Among 15 crystals of space group P3m1, find one with a mean nearest-neighbour distance of 1.614 Å (tolerance 0.020 Å). Calculations: PBE+D3(BJ) in VASP 6.6.1, one candidate per run.

The mean atomic mass is already known for each candidate:

```json
[
  {"candidate": "In2CdAg2S5", "mean atomic mass (u)": 72},
  {"candidate": "ZrReTeS3", "mean atomic mass (u)": 84},
  {"candidate": "GaInAsN", "mean atomic mass (u)": 68},
  {"candidate": "NbW2MoS8", "mean atomic mass (u)": 68},
  {"candidate": "Pt2TeSeS2", "mean atomic mass (u)": 110},
  {"candidate": "AlGaTl2Se3S", "mean atomic mass (u)": 97},
  {"candidate": "TiSnSeS3", "mean atomic mass (u)": 57},
  {"candidate": "ZnAg2SiH8", "mean atomic mass (u)": 26},
  {"candidate": "Li2CuBr2Cl", "mean atomic mass (u)": 45},
  {"candidate": "TaSbI", "mean atomic mass (u)": 143},
  {"candidate": "TaMo3Se4S4", "mean atomic mass (u)": 76},
  {"candidate": "Pd2SnTe4Se2", "mean atomic mass (u)": 111},
  {"candidate": "VReTeSe3", "mean atomic mass (u)": 100},
  {"candidate": "Ga2Tl2SeS3", "mean atomic mass (u)": 90},
  {"candidate": "Mo4Se3S5", "mean atomic mass (u)": 65}
]
```

Going by past results for crystals of space group P3m1, those with a higher mean atomic mass mostly show a larger mean nearest-neighbour distance, and the candidate is chosen accordingly. Ga2Tl2SeS3 goes first and gives a mean nearest-neighbour distance of 2.509 Å. Since the value is too high, the next candidate is ZnAg2SiH8, whose mean atomic mass is lower (26 u). Result: 1.615 Å. So this one matches 1.614 Å, and the search ends here.